The question is which of 11 crystals of three elements has a band gap of 0.318 eV, within 0.070 eV. The band gap is calculated with LDA in CP2K, one candidate at a time.

The candidates and their formation energy, as known from earlier calculations, are set out below.

| candidate | formation energy (eV/atom) |
|---|---|
| CaAgP (P-62m) | -0.856 |
| In2SbAs (P-4m2) | -0.140 |
| Cd4HgTe5 (R3m) | -0.325 |
| Al5As2P3 (I-4m2) | -0.575 |
| GeSb2S4 (I-4m2) | -0.229 |
| In2Bi2Te3 (R-3m) | -0.222 |
| Mg5ZnO6 (C2/m) | -2.639 |
| Al3SbAs2 (Imm2) | -0.380 |
| TiGe3O6 (P4/mmm) | -1.834 |
| YAlN2 (R-3m) | -1.679 |
| MgNi3C (Pm-3m) | -0.121 |

The choice was guided by earlier results for crystals of three elements, in which a higher formation energy usually accompanied a smaller band gap.

A calculation for MgNi3C, the first candidate, yields 0.000 eV. As the value is below the target, Al3SbAs2 is chosen next for its lower formation energy of -0.380 eV/atom, and it gives 1.099 eV. A linear estimate from the two latest results places the target near a formation energy of -0.196 eV/atom. The nearest remaining crystal is In2Bi2Te3 (-0.222 eV/atom), which yields 0.000 eV. Drawing a straight line through the last two points suggests a formation energy of roughly -0.268 eV/atom, and GeSb2S4, at -0.229 eV/atom, is the closest candidate left. Its value is 0.000 eV. Since the value falls short of the target, the next candidate is Cd4HgTe5, whose formation energy is lower at -0.325 eV/atom. Its result is 0.269 eV. This crystal is therefore the one that was sought, and the search ended there.